The question is which biaxial strain in the (001) plane gives W3MoO12 (Pmm2) a volume per atom of 14.09 Å³, within 0.02 Å³. It is answered by calculations with r2SCAN, carried out in the unnamed code. Calculations are available only at the following settings: -1.6, -0.8, 0, +0.8 and +1.6 %.

A first calculation at −1.6 % gives 13.83 Å³. As the result to date is too low, and because stretching a crystal usually gives it more volume, the search moves to −0.8 %. This gives 13.90 Å³. A straight line through the last two runs reaches the target at about +1.37 %. The nearest available setting is +1.6 %, which gives 14.23 Å³. A linear estimate from the last two runs puts the target at about +0.58 %. The closest setting available is +0.8 %, and it gives 14.10 Å³. That is close enough to 14.09 Å³, and no further runs are made. In total four runs were needed.